The task is to bring the mean nearest-neighbour distance of GaIn3Te4 (I422) to 3.0233 Å, within 0.0020 Å, by changing the biaxial strain in the (110) plane. Each run is a PET-MAD-S 1.6 calculation in UPET. Only a fixed set of settings can be used. These are -3, -1.5, 0, +1.5 and +3 %.

The first setting is 0 %. It gives 3.0180 Å. With the value too low, and knowing that stretching a crystal usually moves its atoms apart, we choose +1.5 %. This run gives 3.0228 Å. That is within the tolerance, so the search stops here.